Adjusting the pressure to reach a target volume per atom in Zn4TeS3 (Cm)

Here we search for the pressure that gives Zn4TeS3 (Cm) a volume per atom of 21.79 Å³, to within 0.10 Å³. The calculations are done with MACE-MPA-0, using MACE. Only the following settings are open to us for calculations: 0, 2, 4, 6 and 8 GPa. Any answer must come from one of these.

We begin at 0 GPa. This first run gives 22.44 Å³. Let us use what we know from physics. The current value is too high, and pressure lowers the volume per atom. That points us toward 2 GPa, and the calculation gives 21.74 Å³. This is close enough to the target of 21.79 Å³, so the search ends after two runs. To hit 21.79 Å³ exactly, we would need a setting of about 1.86 GPa, as an interpolation between the runs shows.